Goal of this workflow: a mean nearest-neighbour distance of 2.4485 Å (within 0.0007 Å) for Zn2Cd3HgS6 (Cm), reached by adjusting the strain along [100] under uniaxial stress. Each run is a PET-OMat-S calculation in UPET. The set of settings that can be run is fixed to -1.2, 0, +1.2 and +2.4 %.

At -1.2 %, the first calculation comes out at 2.4444 Å.

The current result is too low. It is known that stretching a crystal usually moves its atoms apart, so the search continues with +1.2 %. This gives 2.4529 Å.

The last two results, joined by a straight line, point to about 0.0 %. Running at the nearest available setting, 0 %, gives 2.4484 Å.

Since the value is within the tolerance, the workflow stops at this point.